### Finding the pressure that gives ZnSiN2 (P3m1) a chosen lattice parameter a

At which pressure does the lattice parameter a of ZnSiN2 (P3m1) come to 3.039 Å, within 0.003 Å? We answer this with PBE calculations in VASP. The available settings are 0, 3, 6 and 9 GPa. No others can be used.

The search begins at 0 GPa. This gives 3.073 Å. The value so far is too high. We know that pressure usually shortens the lattice parameters. The next setting is therefore 3 GPa. It gives 3.054 Å.

A straight line through the last two runs reaches the target at about 5.4 GPa. The nearest available setting is 6 GPa. It gives 3.037 Å. This matches the target of 3.039 Å within the tolerance. The search ends after three runs.

Each run described above appears once in the next table. The rows follow the order of the calculations.

| pressure (GPa) | a (Å) |
|---|---|
| 0 | 3.073 |
| 3 | 3.054 |
| 6 | 3.037 |